## Selecting a crystal with a target formation energy from crystals that contain chromium

This section seeks, among 13 crystals that contain chromium, a crystal whose formation energy equals −2.0836 eV/atom to within 0.0800 eV/atom, with each candidate calculated in turn using PBEsol as implemented in the unnamed code.

Earlier calculations have already provided the mean nearest-neighbour distance for every candidate, and these values are collected below.

| candidate | structure | mean nearest-neighbour distance (Å) |
|---|---|---|
| Nb2CrMo3 | R-3m | 2.6798 |
| Cr3Ga | Pm-3n | 2.3343 |
| TaCr3CN3 | P3m1 | 2.0384 |
| Nb8Cr | I4/mmm | 2.7482 |
| ZrCrN2Cl | F222 | 2.0353 |
| Cr4InAuTe8 | F-43m | 2.7039 |
| CrFe3Si4 | R3 | 2.2621 |
| KCrS2 | R-3m | 2.5804 |
| Zn3CrAs2Cl2 | Cmm2 | 2.4269 |
| Cr3Si | Pm-3n | 2.2984 |
| Li2CrO4 | Cmcm | 1.7468 |
| NaCr2CuF8 | Immm | 1.9539 |
| Ta5Cr2WN8 | C2/m | 2.1415 |

Previous results for crystals that contain chromium suggest a common trend: where the mean nearest-neighbour distance is larger, the formation energy is mostly higher as well, and the search draws on this. Starting with Cr3Ga, the calculation gives a formation energy of −0.0799 eV/atom. The result lies above the target, so the next candidate should have a smaller mean nearest-neighbour distance. This is Li2CrO4, whose mean nearest-neighbour distance is 1.7468 Å, and it yields −2.0454 eV/atom. With this result, the crystal in question is identified as the one that was sought, after two runs in total.